Using optB88-vdW in CP2K 2026.2, I calculate the ionisation energy of 10 films that contain gallium one at a time until one reaches 4.731 eV within 0.030 eV. I took the structures from an earlier relaxation with r2SCAN.

From earlier calculations I already have the band gap for every candidate:

```
candidate	crystal structure	film	band gap (eV)
Al4GaAs5(010)	Cm	4.0 Å	1.985
Al2GaAsP2(11-20)	P3m1	5.9 Å	0.550
GaIn5N6(10-10)	P31m	15.6 Å	0.281
Ga4InP5(010)	Cm	7.8 Å	1.308
AlGa2SbAs2(100)	I-4m2	8.2 Å	0.799
Ga5AsP3N(100)	Imm2	3.8 Å	0.571
GaIn4Sb5(100)	I-4m2	7.0 Å	0.185
GaInAs2(11-20)	R3m	8.3 Å	0.941
GaCuO2(11-20)	R-3m	4.5 Å	0.538
AlGa3As2P2(010)	Cm	3.9 Å	1.853
```

The choice follows what earlier results show for films that contain gallium, namely that the ionisation energy tends to rise with the band gap.

I start with GaCuO2(11-20), which gives 4.959 eV. Too high, so I move to a smaller band gap and pick GaIn4Sb5(100) (0.185 eV). The result is 4.733 eV. This crystal meets the target, and I end the search.